Finding a crystal with a set maximum zone-centre phonon frequency without LO shift among crystals of space group C2/m that contain indium

The task was to find, among 13 crystals of space group C2/m that contain indium, one whose maximum zone-centre phonon frequency without LO shift was 190.8 cm⁻¹ within 20.0 cm⁻¹. Candidates were calculated one at a time with PET-MAD-S 1.6 in UPET.

For guidance, the mean atomic mass was already available for every candidate, as listed.

| candidate | mean atomic mass (u) |
|---|---|
| Sc4InN5 | 36 |
| Na2In2S3 | 53 |
| AlIn6 | 102 |
| In2Se3 | 93 |
| Li3In2Bi2 | 95 |
| In3Cu2 | 94 |
| Sc3AlIn2N6 | 40 |
| Sc4GaInN6 | 37 |
| Y6AlInN8 | 49 |
| CuInS2 | 61 |
| ScAl2In3N6 | 44 |
| Ga2In3N5 | 55 |
| Lu3InN4 | 87 |

Earlier results for crystals of space group C2/m that contain indium showed that those with a higher mean atomic mass mostly had a lower maximum zone-centre phonon frequency without LO shift, and this guided the choice.

1. For the first candidate, ScAl2In3N6, the maximum zone-centre phonon frequency without LO shift came out as 673.0 cm⁻¹.
2. Too high: the next choice was AlIn6, whose mean atomic mass was higher at 102 u. The result was 200.5 cm⁻¹.

This crystal was the one sought, which ended the search.